# Screening crystals of space group Cmc2_1 that contain nitrogen for a chosen band gap

Among 12 crystals of space group Cmc2_1 that contain nitrogen, I looked for one with a band gap of 2.99 eV (within 0.10 eV), calculating the candidates one after another with PBE in GPAW. The crystal structures were relaxed beforehand with PBEsol. Below are the candidates together with their mean atomic mass, which is known already.

\begin{tabular}{lr}
\hline
candidate & mean atomic mass (u) \\
\hline
Al2InN3 & 35.13 \\
InB2N3 & 29.74 \\
AlIn2N3 & 49.77 \\
GaIn2N3 & 56.90 \\
YGa2N3 & 45.06 \\
Si2N2O & 20.04 \\
YAl2N3 & 30.82 \\
TaNb2N5 & 54.60 \\
Al2GaN3 & 27.62 \\
NaGe2N3 & 35.05 \\
Ti2SN2 & 31.16 \\
LiGe2N3 & 32.37 \\
\hline
\end{tabular}

The choice of candidates is guided by earlier results for crystals of space group Cmc2_1 that contain nitrogen, in which a higher mean atomic mass has mostly gone together with a smaller band gap. For the first candidate, Al2GaN3, the calculated band gap is 3.47 eV. That is too high, so the next candidate should have a mean atomic mass that is higher: LiGe2N3, with 32.37 u. It gives 3.02 eV. This is the one we were after, which ends the search after two runs.